## Adjusting biaxial strain in the (11-20) plane to reach a target band gap in NbInC2 (P6_3mc)

This section reports on a search for the biaxial strain in the (11-20) plane at which NbInC2 (P6_3mc) attains a band gap of 0.32 eV, with a tolerance of 0.01 eV. All runs use PBEsol in VASP. Calculations can be carried out only at the following settings: -1.2, 0, +1.2 and +2.4 %.

The initial run was made at 0 % and produced 0.39 eV. To determine the direction of change, given that the value is too high, a second run was made at +2.4 %. It produced 0.44 eV.

The last step went in the wrong direction, so the next run was made on the other side, at -1.2 %. It gave 0.32 eV. The result is within the tolerance, so no further runs are required.